Screening crystals of space group P3m1 by band gap

The task is to find, among 16 crystals of space group P3m1, a crystal with a band gap of 1.3 eV, to within 0.1 eV. Each candidate is calculated separately with TASK in GPAW. A different method, PBEsol, was used to relax the structures first.

The mean atomic mass is already known for every candidate. It is listed below.

```
candidate   mean atomic mass (u)
Hg2SeS                    128.05
MgCdSeS                    61.94
LuGaO3                     58.54
MgZnO2                     30.42
Cd2Hg2SeS3                100.14
InAlSb2                    96.33
In2SbAs                   106.58
Al5GaN6                    24.06
ZnCd3Se4                   89.81
CdHgTeS                   118.16
CdHg2PbSe4                129.58
Ga2AsP                     61.34
BeCdTeSe                   82.00
HgPbSe2                   141.43
Be2CdHgS4                  57.41
Cd6SeS5                    76.14
```

In earlier results for crystals of space group P3m1, crystals with a higher mean atomic mass mostly show a smaller band gap. The choice of candidate follows this trend. Our first calculation is for BeCdTeSe. The band gap is 2.6 eV. That is too high, so next we pick a crystal with a higher mean atomic mass: Hg2SeS, at 128.05 u. It gives 0.2 eV. Drawing a straight line through the last two results, we expect the target near a mean atomic mass of 106.94 u. The closest remaining candidate is In2SbAs at 106.58 u, and it gives 0.0 eV. With In2SbAs we moved away from the target, not toward it. The mean atomic mass is a guide, not a rule, so the search continues. We are below the target, so the next crystal should have a lower mean atomic mass. InAlSb2 fits, with 96.33 u, and gives 1.3 eV. This crystal meets the target of 1.3 eV. The search took four runs.